The task is to find the share of Ge replaced by Si for which the lattice parameter a of NbCoGe (half-Heusler) equals 5.6095 Å, allowing 0.0030 Å. Runs are done with PBEsol in GPAW. Calculations are limited to the settings 0, 25, 50, 75 and 100 %.

Began at 25 % and got 5.6272 Å. Result above target, direction not yet known. A further run at 50 % gives 5.6102 Å. That meets the target of 5.6095 Å within tolerance. No further runs needed.